## Searching crystals that contain magnesium for a given mean nearest-neighbour distance

Let's find a crystal among 14 crystals that contain magnesium whose mean nearest-neighbour distance is 2.13 Å, within 0.04 Å. We run SIESTA with optB88-vdW on one candidate at a time. The mean atomic mass is known for each crystal on the list:

| candidate | structure | mean atomic mass (u) |
|---|---|---|
| MgGeO3 | R-3 | 29.0 |
| MgHg3Ge2Se8 | C2 | 100.2 |
| Mg14AlSb | P-6m2 | 30.6 |
| Mg3ZnO4 | Cmmm | 25.3 |
| Mg2SnO4 | spinel | 33.0 |
| RbKMg4As2S2 | C222 | 43.6 |
| MgO | rock salt | 20.2 |
| Mg8Si2GeSn | I4/mmm | 36.8 |
| MgCdTe2 | R3m | 98.0 |
| Mg2OsH6 | Fm-3m | 27.2 |
| MgZnO2 | P-4m2 | 30.4 |
| Mg3HgTe4 | P-43m | 98.0 |
| KMg2AsS | I-4m2 | 38.9 |
| Mg3HgSeS3 | P3m1 | 56.1 |

Among crystals that contain magnesium, earlier results show that a higher mean atomic mass mostly comes with a larger mean nearest-neighbour distance. This guides which candidate we try next. Our first choice is KMg2AsS, and we get 2.60 Å. The result exceeds the target, so a lower mean atomic mass is needed. MgO has 20.2 u and gives 2.13 Å. That settles it: this is the crystal we were looking for, found after two runs.